Calculations with PBE+U in VASP 6.6.1 search 13 crystals of space group Cmcm for a formation energy of -1.75 eV/atom, within 0.10 eV/atom. One candidate is calculated at a time.

Each candidate's mean atomic mass is known beforehand, as listed below.

| candidate | mean atomic mass (u) |
|---|---|
| Rb3CoPdO4 | 54.0 |
| Eu3WC7 | 65.8 |
| RbNaVO3 | 34.6 |
| TiCo2O5 | 30.7 |
| Zr2MnO5 | 39.7 |
| Eu3ScBi5 | 171.7 |
| Na3MnPdO4 | 32.7 |
| CoWO3F2 | 47.0 |
| CaNdCoO4 | 43.9 |
| VFeOs2O8 | 51.3 |
| Na4CoSbO5 | 32.1 |
| NaMgVO4 | 23.2 |
| Eu2Mn2Zn3Sb | 91.5 |

In crystals of space group Cmcm, the mean atomic mass and the formation energy mostly rise together, as earlier results show. Those with a higher mean atomic mass thus tend to have a higher formation energy. This guided the search.

The search starts with Eu3WC7. The result is 0.38 eV/atom. The result is too high. The next crystal, NaMgVO4, has a lower mean atomic mass of 23.2 u. It yields -2.59 eV/atom. A straight line through the last two results puts the target at a mean atomic mass of about 35.2 u. Of the remaining candidates, RbNaVO3 comes nearest, with 34.6 u. It gives -2.29 eV/atom. By a linear estimate, the target lies at a mean atomic mass of about 55.1 u. The nearest candidate left is Rb3CoPdO4 (54.0 u). It gives -1.41 eV/atom. A straight line through the two latest results points to a mean atomic mass near 46.5 u. CoWO3F2 has a mean atomic mass of 47.0 u, the closest among those left. The result is -2.23 eV/atom. The result is below the target. So the next candidate has a higher mean atomic mass: VFeOs2O8, at 51.3 u. It gives -1.73 eV/atom. The crystal meets the condition. The search took six runs.